Goal: among 16 crystals of space group P-4m2, a crystal with a maximum zone-centre phonon frequency without LO shift of 169 cm⁻¹ (within 20 cm⁻¹). Each candidate was run singly with PET-OMAD-S in UPET. Known from previous calculations, the bulk modulus of the candidates was as follows.

```json
[
  {"candidate": "Pt2BrN", "bulk modulus (GPa)": 121.71},
  {"candidate": "ScAlN2", "bulk modulus (GPa)": 166.84},
  {"candidate": "GaAl3As4", "bulk modulus (GPa)": 66.42},
  {"candidate": "Si7Ge8Sn", "bulk modulus (GPa)": 71.68},
  {"candidate": "GaInAs2", "bulk modulus (GPa)": 57.86},
  {"candidate": "KNaHgTe2", "bulk modulus (GPa)": 23.60},
  {"candidate": "ZnCd2HgSe4", "bulk modulus (GPa)": 53.36},
  {"candidate": "Ge6SnPb5", "bulk modulus (GPa)": 41.72},
  {"candidate": "Cd2TeSe", "bulk modulus (GPa)": 44.99},
  {"candidate": "GaIn3P4", "bulk modulus (GPa)": 68.59},
  {"candidate": "ZnHgSe2", "bulk modulus (GPa)": 55.80},
  {"candidate": "GePbC2", "bulk modulus (GPa)": 132.50},
  {"candidate": "Cd3HgS4", "bulk modulus (GPa)": 59.82},
  {"candidate": "SiPb3", "bulk modulus (GPa)": 35.20},
  {"candidate": "Zn4Se3S", "bulk modulus (GPa)": 65.18},
  {"candidate": "NaLiHgTe2", "bulk modulus (GPa)": 28.95}
]
```

Previous results for crystals of space group P-4m2 had shown that the maximum zone-centre phonon frequency without LO shift was mostly higher where the bulk modulus was higher. This was used to pick candidates. A first calculation on Pt2BrN gave a maximum zone-centre phonon frequency without LO shift of 717 cm⁻¹. The last result was above the target. Next was KNaHgTe2, chosen for its lower bulk modulus of 23.60 GPa, and it gave 160 cm⁻¹. Its result lay within the tolerance, so this was the crystal looked for. The search ended after two runs.